**A search through crystals with the Heusler structure for a wanted value of lattice parameter a**

Which of 10 crystals with the Heusler structure has a lattice parameter a of 6.5139 Å, within 0.0300 Å? The lattice parameter a is calculated with SevenNet-l3i5 in SevenNet 0.13.0, one candidate at a time.

To guide the search, we use the mean atomic mass of each candidate, which is already available:

| candidate | mean atomic mass (u) |
|---|---|
| Co2PdGe | 74.23 |
| Co2PtGe | 96.39 |
| LaInCu2 | 95.21 |
| AlFe2Mo | 58.66 |
| VCo2Si | 49.22 |
| AgPd2Sn | 109.86 |
| VNi2Sn | 71.76 |
| Co2NiGe | 62.30 |
| MgIr2Si | 109.21 |
| ScZn2Au | 93.17 |

Earlier calculations on crystals with the Heusler structure show that the lattice parameter a mostly increases with the mean atomic mass. This rule, which we apply only to crystals with the Heusler structure, guides the choice.

1. We start with VNi2Sn. The calculation gives 6.0452 Å.
2. The result is below the target. The next candidate should have a higher mean atomic mass, so we take Co2PtGe (96.39 u) and obtain 5.8964 Å.
3. The result for Co2PtGe moved away from the target, against the rule of thumb. So the mean atomic mass is not all that counts, and we continue. Since the value is too low, we look for a higher mean atomic mass. AgPd2Sn, at 109.86 u, gives 6.5108 Å.

This is the crystal we were looking for, so the search ends after three runs.